At which thickness of a film with (10-10) faces does the mean nearest-neighbour distance of PtTe2 (CdI2 type) reach 2.6710 Å, within 0.0010 Å? Calculations with AM05 in SIESTA 5.4.2 answer this. Calculations are available only at the following settings: 3.5, 7, 10.5 and 14 Å.

Our starting point is 14 Å, which gives 2.6779 Å.

Since the first run already sat at one end of the range of settings and its value was too high, the remaining candidates all lie on one side of it. Of these, 10.5 Å comes next, and it gives 2.6711 Å.

That is close enough to 2.6710 Å, and the search stops after two runs.